Searching among crystals of three elements for a chosen minimum direct gap

The question here is which of 11 crystals of three elements has a minimum direct gap of 2.4 eV, within 0.1 eV. The minimum direct gap is calculated with AM05 in Elk, one candidate at a time. All structures were first relaxed with PBE and then used as they were.

The candidates and their known mean atomic mass are these:

| candidate | mean atomic mass (u) |
|---|---|
| Al2SbAs (R3m) | 62.66 |
| InAlN2 (P3m1) | 42.45 |
| Cd2TeSe (P-4m2) | 107.85 |
| SrZrO3 (cubic perovskite) | 45.37 |
| AlCuO2 (R-3m) | 30.63 |
| ZnCd3S4 (P-43m) | 66.36 |
| TaAlFe2 (Heusler) | 79.91 |
| Al4AsP3 (P-4m2) | 34.47 |
| ZrSiO4 (F-43m) | 30.55 |
| ZrTiO4 (P-4m2) | 33.85 |
| HfPbO3 (cubic perovskite) | 86.74 |

The choice is guided by a trend seen in earlier results for crystals of three elements: a higher mean atomic mass mostly comes with a smaller minimum direct gap.

The first candidate is ZrSiO4, and its minimum direct gap comes out as 5.2 eV.

Being above the target, this points to a higher mean atomic mass, so we try TaAlFe2 at 79.91 u. It yields 0.2 eV.

The last two results, taken along a straight line, point to a mean atomic mass of about 58.19 u. Among those left, Al2SbAs with 62.66 u is nearest, and it gives 0.4 eV.

The value lies below the target, so the next candidate should have a lower mean atomic mass. We choose ZrTiO4 (33.85 u) and obtain 2.4 eV.

This crystal is the one we were looking for, found after four runs.